### Finding the biaxial strain in the (001) plane at which AlHO2 (Pmn2_1) reaches a wanted Debye temperature

This search targets a Debye temperature of 1151.9 K (within 6.0 K) for AlHO2 (Pmn2_1), varying the biaxial strain in the (001) plane. All runs use PBEsol in Quantum ESPRESSO. Runs can be performed at -1.5, 0, +1.5 and +3 %, but not at any intermediate setting.

A first run at 0 % gives 1119.3 K. Too low so far. To see which way to move, we add a run at -1.5 %, giving 1151.9 K. This is within the tolerance, so the search ends here after two runs.